We looked for the strain along [1-100] under uniaxial stress at which ZrSe2 (CdI2 type) has a volume per atom of 23.59 Å³, to within 0.03 Å³, using LDA in SIESTA 5.4.2. Only the settings -2, -1, 0, +1 and +2 % were available for the runs.

A first run was made at 0 % and gave 23.90 Å³.

Because stretching a crystal usually gives it more volume and the last result was too high, the next setting followed directly: -1 %. Its run gave 23.75 Å³.

A straight line through the last two runs reached the target at about -2.1 %. The nearest available setting was -2 %, which gave 23.59 Å³.

That result met the target of 23.59 Å³, and no further runs were made.